## Finding the biaxial strain in the (11-20) plane that gives BaCd2P2 (P-3m1) a chosen mean nearest-neighbour distance

This part searches for a value of the biaxial strain in the (11-20) plane that brings the mean nearest-neighbour distance of BaCd2P2 (P-3m1) to 2.793 Å. Results within 0.001 Å count as a match. The method is PBE, and the program is VASP. The calculations can only be done at -0.5, 0, +0.5 and +1 %.

The search begins at +1 %. Here the result is 2.807 Å.

So far the result is too high. Since stretching a crystal usually moves its atoms apart, the next setting should be +0.5 %. The run with +0.5 % gives 2.805 Å.

The last change helped, but the target is still not met. The next setting, -0.5 %, goes further in the same direction. It gives 2.793 Å.

This result is within the tolerance of the target. The search ends here.